The aim is to find the biaxial strain in the (100) plane at which ScAlO3 (Cm) has a minimum direct gap of 4.287 eV, within 0.007 eV. The runs use PBEsol in VASP 6.6.1. Calculations are available only at -1.5, -0.75, 0, +0.75 and +1.5 %.

At 0 %, the first result is 4.202 eV. This falls short of the target. A second run is needed to find the direction. At -1.5 %, the value is 4.140 eV. By a linear estimate, the target lies at about +2.06 %. The run is made at +1.5 %, the nearest possible setting. It yields 4.283 eV. The result lies within the tolerance. No further runs were needed.